In this example, runs with PBE+D3(BJ) in GPAW 26.7.0 are made at different settings of pressure until the mean nearest-neighbour distance of ScIn2AsP2 (P-6m2) lies within 0.0020 Å of 2.5410 Å. For this question, the available settings are 0, 1.5, 3 and 4.5 GPa only.

A first calculation at 0 GPa gives 2.5570 Å. The current value is too high, and pressure usually brings the atoms closer together. Accordingly, 3 GPa is chosen next. It gives 2.5254 Å. The last two results, joined by a straight line, meet the target at about 1.5 GPa. At 1.5 GPa, the available setting closest to this, the result is 2.5405 Å. The target is reached within the tolerance after three runs, and the search ends here.

The table that follows summarizes every run above, ordered as performed.

| pressure (GPa) | mean nearest-neighbour distance (Å) |
|---|---|
| 0 | 2.5570 |
| 3 | 2.5254 |
| 1.5 | 2.5405 |